At which pressure does the product of resistivity and mean free path of IrO2 (rutile) come to 11.865 ×10⁻¹⁶ Ω m²? The tolerance is 0.008 ×10⁻¹⁶ Ω m². To answer this, I ran PBEsol calculations in VASP 6.6.1. Results can be computed for 0, 1.5, 3 and 6 GPa, but not for any other setting.

The search begins at 0 GPa. Here the result is 11.988 ×10⁻¹⁶ Ω m². A value above the target at the end of the range leaves only one direction open. The run with 1.5 GPa comes next and gives 11.912 ×10⁻¹⁶ Ω m². A straight line through the last two runs reaches the target at about 2.4 GPa. The nearest available setting is 3 GPa. It gives 11.867 ×10⁻¹⁶ Ω m². This value is close enough to 11.865 ×10⁻¹⁶ Ω m². No further runs are needed.